To locate the share of N replaced by C giving a density of states near the Fermi level of 0.66 states/eV per atom (within 0.01 states/eV per atom) for Ti2N (I4_1/amd), a series of AM05 calculations was run in SIESTA 5.4.2. The geometries used here were taken from earlier relaxations with PBEsol. The grid of settings comprised 0, 25, 50, 75 and 100 % only.

At 0 %, the initial calculation yielded 0.45 states/eV per atom.

A value that was too low came from the first run, which used an extreme setting. The remaining settings all lay on one side, so 50 % was taken next, with a result of 0.57 states/eV per atom.

The target had not yet been reached, although the last step went the right way, so the next run was made at 75 %, with the result 0.66 states/eV per atom.

This was within the tolerance, and the search ended.